Among 14 crystals of space group Pmmm that contain palladium, we look for one whose maximum zone-centre phonon frequency without LO shift is 194 cm⁻¹, give or take 4 cm⁻¹, using SevenNet-0 in SevenNet to calculate one candidate after another. What is known in advance is the mean atomic mass of each candidate, given in the following table.

```
candidate    mean atomic mass (u)
Cu2AuPd6Sn3                   110
NiAgPd4Sn2                    104
NiPdPtRu                      115
FeCoAuPd                      105
Mn2PdPt                       103
FeCoPd2                        82
Fe2CoNi4Pd                     64
Fe2PdPt                       103
Fe2Ni5Pd                       64
NiAuPd4Sn2                    115
CoNiPd4Sn2                     98
Co2NiPd                        71
FeNiPdPt                      104
Co2PdPt                       105
```

Among crystals of space group Pmmm that contain palladium, a higher mean atomic mass has mostly gone with a lower maximum zone-centre phonon frequency without LO shift in earlier results, and the search uses this to pick candidates.

First up is NiAgPd4Sn2, which gives 167 cm⁻¹.

The result is too low. Aiming higher, we pick a candidate with a lower mean atomic mass, namely CoNiPd4Sn2 with 98 u, and obtain 188 cm⁻¹.

Since the result is too low, the search turns to FeCoPd2, whose mean atomic mass is lower at 82 u. Its result is 191 cm⁻¹.

This is the crystal the search was looking for, found after three runs.